The aim is a minimum direct gap of 6.727 eV for Mg2SiO4 (P-3m1), within 0.030 eV, by changing the biaxial strain in the (10-10) plane. Each setting was calculated with HSE06+D3(BJ), using the unnamed plane-wave code. The structures were not relaxed with the same method. That step had been done with PBEsol beforehand. One thing to be aware of is that the setting cannot be varied freely. Runs are possible at -3, -1.5, 0, +1.5 and +3 % and at no other values.

I started at 0 %, which gives 6.588 eV. That lies below the target, and from one run there is no way to know the right direction. So I checked +3 %, and it gives 6.222 eV. A linear estimate from the last two runs suggests −1.1 %. I ran the nearest available setting, −1.5 %, and got 6.738 eV. Since this is within the tolerance, the search is finished, with three runs in total.